Task: among 13 crystals of space group Amm2, find one with a Debye temperature of 423 K, within 9 K. I compute one candidate at a time, using MACE-MPA-0+D3(BJ) in MACE 0.3.16.

Earlier calculations give the mean nearest-neighbour distance of each candidate:

```
candidate	mean nearest-neighbour distance (Å)
Mg2ZnCdO4	1.99
Ba3HfTi2O9	2.11
Hf3Ge3N4O6	1.95
CaZn3O4	2.01
KScSn2O6	2.10
Ba2TiPbO6	2.14
KHf2BiO6	2.14
MgSiAs2O8	1.74
TaSbO5	1.94
GaIn3As2P2	2.50
K2PtI3Br	2.80
In4AsP3	2.57
Mg3CdO4	1.99
```

My choice follows earlier results for crystals of space group Amm2, in which the Debye temperature is mostly lower where the mean nearest-neighbour distance is larger.

First candidate: Mg2ZnCdO4. Result: 335 K. Below target. The next choice is MgSiAs2O8, with a smaller mean nearest-neighbour distance of 1.74 Å, giving 456 K. Too high. Moving to a larger mean nearest-neighbour distance, the next choice is TaSbO5 (1.94 Å), which yields 485 K. The result for TaSbO5 moved away from the target, against the rule of thumb. So the mean nearest-neighbour distance is not all that counts. I continue. Being too high, this points towards a larger mean nearest-neighbour distance. The candidate Hf3Ge3N4O6, with a mean nearest-neighbour distance of 1.95 Å, gives 424 K. So this is the one, and I stop here.